# Finding the biaxial strain in the (0001) plane at which SnSiO4 (P6_3) reaches a target volume per atom

We sought the biaxial strain in the (0001) plane at which the volume per atom of SnSiO4 (P6_3) reaches 19.743 Å³, within 0.050 Å³, using MACE-MPA-0 calculations in MACE. Only the settings -3, -2, -1 and 0 % are accessible in the present set of runs.

Starting from -3 %, we obtain 18.775 Å³. At this stage the result was too low. It is known that stretching a crystal usually gives it more volume, so -1 % was chosen next, giving 19.427 Å³. A straight line through the last two runs reaches the target at about 0.0 %. The nearest available setting, 0 %, gives 19.758 Å³. Since this result is within the tolerance, no further runs were needed. In total, the search took three runs.